The target is a mean nearest-neighbour distance of 2.6443 Å for Ru (hcp), within 0.0010 Å. The setting to vary is pressure. Each run uses PET-MAD-S 1.6 in UPET. The settings at which a calculation may be performed are restricted to 0, 2.5, 5 and 10 GPa.

At 10 GPa, the first run yields 2.6157 Å. So far the result was too low. It is known that pressure usually brings the atoms closer together. That pointed to 2.5 GPa as the next setting. The run gave 2.6371 Å. A straight line through the last two runs reaches the target at about 0.0 GPa. The nearest available setting is 0 GPa. It gives 2.6449 Å. This result is within the tolerance. In total the search used three runs.

Here are all the runs described above. They are listed in the order they were made.

| pressure (GPa) | mean nearest-neighbour distance (Å) |
|---|---|
| 10 | 2.6157 |
| 2.5 | 2.6371 |
| 0 | 2.6449 |